### Screening of crystals of three elements for mean nearest-neighbour distance

For 9 crystals of three elements, the question is which one reaches a mean nearest-neighbour distance of 2.28 Å within 0.03 Å. One candidate after another is calculated with mBEEF, using VASP. Known values of the mean atomic mass for all candidates appear in the table below.

```
candidate,mean atomic mass (u)
TaRuN (P4/nmm),99
Ta3NbMo4 (P4/mmm),127
Hf5NbB4 (P4/m),103
AlCuS2 (I-42d),39
InPF6 (R-3),32
PtRu2W (Amm2),145
SnSiO4 (I-4),35
MgZnS2 (I-42d),38
Zr2NbSi2 (P4/mbm),66
```

Guided by earlier results for crystals of three elements, in which a higher mean atomic mass mostly came with a larger mean nearest-neighbour distance, the search picks its candidates accordingly. First in line is TaRuN. Its calculated mean nearest-neighbour distance is 2.12 Å. The value is below the target. Moving to a higher mean atomic mass, the search turns to Ta3NbMo4 (127 u), which gives 2.76 Å. A straight line through the last two results places the target at a mean atomic mass of about 106 u. Of the remaining candidates, Hf5NbB4 comes closest (103 u), and it gives 2.25 Å. The result matches the target of 2.28 Å within the tolerance, so this is the crystal that was looked for.